### Target in-plane stress for Zn3HgTe2Se2 (Pmm2): a scan over biaxial strain in the (001) plane

This search looks for the biaxial strain in the (001) plane that brings the in-plane stress of Zn3HgTe2Se2 (Pmm2) to −0.6 GPa. A deviation of up to 0.1 GPa is accepted. All runs use Stillinger-Weber in LAMMPS. Only the settings -1, -0.5, +0.5 and +1 % were available for the runs.

A first calculation at +1 % returns 0.8 GPa. The result so far is too high. It is known that more stretching needs more tensile stress. The next run therefore uses +0.5 %. It gives 0.4 GPa.

The direction was right, but the step was too small. A run at −0.5 % goes further and yields −0.4 GPa. The result moved toward the target but fell short. We continue to −1 %. This gives −0.9 GPa. Between −1 % and −0.5 % there is no further setting to try. The target of −0.6 GPa falls between their results, yet neither is close enough. Of the two, −0.5 % comes closest with −0.4 GPa. A straight line through both results crosses the target at roughly −0.70 %.

Each run mentioned so far appears in the table below. Rows follow the order in which the runs were made.

| strain (%) | in-plane stress (GPa) |
|---|---|
| 1 | 0.8 |
| 0.5 | 0.4 |
| −0.5 | −0.4 |
| −1 | −0.9 |